Which biaxial strain in its plane gives Ge4Te3S (single layer) a film height of 3.005 Å, within 0.005 Å? To find out, we calculate the film height with PBE in VASP 6.6.1 at several settings. Only the settings 0, +0.8, +1.6 and +2.4 % are open to calculation, and no values in between can be tried.

The first run, at +0.8 %, gives 3.052 Å.

The value is too high, but from one run we cannot tell the direction. So we try +1.6 %, which gives 3.022 Å.

Drawing a straight line through the last two results, we expect the target at roughly +2.05 %. We run at +2.4 %, the closest available setting, and obtain 2.995 Å.

No available setting meets the tolerance. The neighbours +1.6 % and +2.4 % bracket 3.005 Å, yet both miss it by too much. The best we can offer is +2.4 %, which gives 2.995 Å. Interpolating linearly between them puts the target at roughly +2.10 %.